# Searching crystals that contain indium for a crystal of given volume per atom

Out of 9 crystals that contain indium, which has a volume per atom of 12.272 Å³, within 0.800 Å³? I computed candidates one after another with MACE-MPA-0 in MACE. Each candidate's mean atomic mass is known in advance:

\begin{tabular}{lrr}
\hline
candidate & structure & mean atomic mass (u) \\
\hline
Mg3GaInO6 & R3m & 32.13 \\
Al3In5O12 & P1 & 42.35 \\
InB5Sb4N2 & P3m1 & 56.99 \\
Al2GaIn3Sb6 & P31m & 99.89 \\
GaIn2FeTe6 & P-6m2 & 112.08 \\
InAlN2 & Pna2\_1 & 42.45 \\
RbInSe & Cmcm & 93.09 \\
InCuSn2O6 & Pmm2 & 51.18 \\
ZnIn2Se4 & spinel & 87.27 \\
\hline
\end{tabular}

The choice uses a trend from earlier results for crystals that contain indium: where the mean atomic mass is higher, the volume per atom is mostly larger too. First candidate RbInSe, result 33.142 Å³. Since the value is too high, the next candidate is Mg3GaInO6, whose mean atomic mass is lower (32.13 u). Result: 12.202 Å³. That is the one, so no further candidates need to be checked.